Formation energy of BPO4 (I-4) as a function of share of O replaced by S

The task is to find the share of O replaced by S at which the formation energy of BPO4 (I-4) reaches −1.5758 eV/atom, within 0.1000 eV/atom. PBEsol calculations in VASP 6.6.1 provide the answer. The available runs cover 0, 25, 50, 75 and 100 % and no settings in between.

The first run, at 100 %, gives −0.3258 eV/atom. The search opens at the extreme end of the range, and the result there is too high. That leaves settings on one side only. We run 50 % next and obtain −1.2263 eV/atom. A straight line through the last two runs reaches the target at about 31 %. The nearest available setting is 25 %, which gives −1.8064 eV/atom. No setting meets the tolerance. The target of −1.5758 eV/atom lies between the results for the neighbouring settings 25 % and 50 %, but neither result comes close enough. The nearer one is 25 %, with −1.8064 eV/atom, and a straight line between the two results reaches the target at about 35 %.